## Finding the strain along [0001] under uniaxial stress that gives ZrTe (WC type) a target mean nearest-neighbour distance

Which strain along [0001] under uniaxial stress brings the mean nearest-neighbour distance of ZrTe (WC type) to 2.9390 Å, within 0.0010 Å? Calculations with PBE in GPAW can answer this. Runs are possible at -2.4, -1.2, 0, +1.2 and +2.4 % and at no other settings.

At +1.2 %, the calculation gives 2.9309 Å.

Because stretching a crystal usually moves its atoms apart, and the current value is too low, the appropriate next step is +2.4 %. The run there gives 2.9387 Å.

This lies within the tolerance, so the search ends here.